This search looks among 15 crystals that contain silicon for one whose formation energy equals -2.50 eV/atom, within 0.10 eV/atom. Candidates are calculated one after the other with PBE+D3(BJ) in the unnamed plane-wave code. Before the search begins, the volume per atom of each candidate is taken from earlier calculations and listed in the table that follows.

```
candidate            volume per atom (Å³)
Ti3Si4SnS16 (I-4m2)                21.804
SiGe3C4 (P3m1)                     16.020
SiPbO3 (Cmcm)                      11.204
MgZn2Si3N6 (Cm)                    10.562
LiSiH3O3 (Pna2_1)                  10.111
TiSi4Sn3S16 (I-4m2)                22.563
ZnSiN2 (P-6m2)                     11.511
ZnSiSb2 (R3m)                      27.423
SiPbN2 (P3m1)                      15.026
SiGeP2 (Cm)                        19.457
ZrSi2Te8C (P3m1)                   53.922
Si2SnTe8C (P3m1)                   53.746
Mg2SiSnO6 (R3)                     10.059
K2SiPbO4 (Pmmm)                    15.062
SiGe2SnSe4S4 (Pm)                  21.317
```

In earlier results for crystals that contain silicon, the formation energy mostly rises with the volume per atom, so that a larger volume per atom goes with a higher formation energy. The candidates are chosen accordingly.

The first crystal to be calculated is MgZn2Si3N6, and the result is -0.68 eV/atom.

The result is above the target. The search therefore moves to a crystal with a smaller volume per atom, Mg2SiSnO6 (10.059 Å³), which gives -2.45 eV/atom.

That meets the target of -2.50 eV/atom within the tolerance, and the search stops after two runs.